Solution: the strain along [0001] under uniaxial stress needed for a given transverse strain of Ti2GeC (P6_3/mmc)

The task is to find the strain along [0001] under uniaxial stress at which Ti2GeC (P6_3/mmc) has a transverse strain of -0.224 %, to within 0.040 %. The transverse strain is calculated with PBEsol in the unnamed plane-wave code. Only the settings -1.5, -0.75, +0.75 and +1.5 % are available for the runs, so the answer has to be one of these.

We start at -0.75 %. The result is 0.202 %. It is known that a crystal that is stretched in one direction usually shrinks across it. Since the value so far is too high, this points the search toward +0.75 %, and that setting gives -0.199 %. This is within the tolerance of the target, so the search ends here.